For CdGeP2 (I-42d), the band gap is to be brought to 0.594 eV within 0.020 eV by choosing the biaxial strain in the (001) plane. Runs use LDA in SIESTA. Before these calculations, each structure was relaxed using HSE06. Calculations are limited to 0, +1.5, +3 and +4.5 %.

The search begins at +3 %, which gives 0.452 eV. This falls short, but a single run gives no direction. A second run, at +1.5 %, gives 0.583 eV. This is close enough, and the search ends.